Goal: among 10 zinc vacancies, find one with a defect formation energy of 5.425 eV within 0.100 eV. The defect formation energy is computed with r2SCAN in VASP for one candidate after another.

The table below lists the outward shift of the neighbours of each candidate from earlier calculations.

```
candidate  crystal structure                                      defect  mean outward shift of neighbours (Å)
Zn4TeSe3               P-43m                Zn vacancy, cell of 31 atoms                                -0.113
MgZnO2                  R-3m                Zn vacancy, cell of 27 atoms                                 0.136
ZnAl2O4               spinel                Zn vacancy, cell of 27 atoms                                 0.098
MgZn2O3                P-3m1                Zn vacancy, cell of 23 atoms                                 0.118
Zn2BeS3                 P3m1  Zn vacancy (site 1 of 2), cell of 23 atoms                                -0.084
Zn5HgSe6                  Pm  Zn vacancy (site 1 of 5), cell of 23 atoms                                -0.088
ZnCdTe2                 P3m1                Zn vacancy, cell of 35 atoms                                -0.080
ZnBeSe2                  R3m                Zn vacancy, cell of 27 atoms                                -0.143
Zn2CdS3                 P3m1  Zn vacancy (site 1 of 2), cell of 23 atoms                                -0.025
MgZn5O6                 C222  Zn vacancy (site 2 of 3), cell of 23 atoms                                 0.220
```

Among zinc vacancies, a larger outward shift of the neighbours has mostly gone with a higher defect formation energy in earlier results, so I chose the next candidate on that basis.

1. I began with the Zn vacancy in ZnCdTe2. Its defect formation energy comes out as 2.563 eV.
2. Below the target, so next comes the Zn vacancy in MgZn5O6, whose outward shift of the neighbours is larger at 0.220 Å. It gives 6.027 eV.
3. Linear estimate from the last two results: an outward shift of the neighbours of about 0.168 Å. Nearest remaining candidate: the Zn vacancy in MgZnO2, with 0.136 Å. Result: 5.461 eV.

The result meets the target value 5.425 eV, so this is the crystal I was looking for.